Minimum direct gap of SiC (R3m) as a function of strain along [0001] under uniaxial stress

The goal is the strain along [0001] under uniaxial stress at which SiC (R3m) has a minimum direct gap of 2.984 eV, to within 0.004 eV. Runs use PBEsol in VASP 6.6.1. The calculations can be run at 0, +1.5, +3 and +4.5 % and at no other settings.

We start at 0 % and obtain 3.071 eV. +3 % is tried next and gives 3.025 eV. It was the only direction left, because the first run used an extreme setting and its value was too high. A straight line through the last two runs reaches the target at about +5.7 %. The nearest available setting is +4.5 %, which gives 2.982 eV. This is within the tolerance, so the search ends.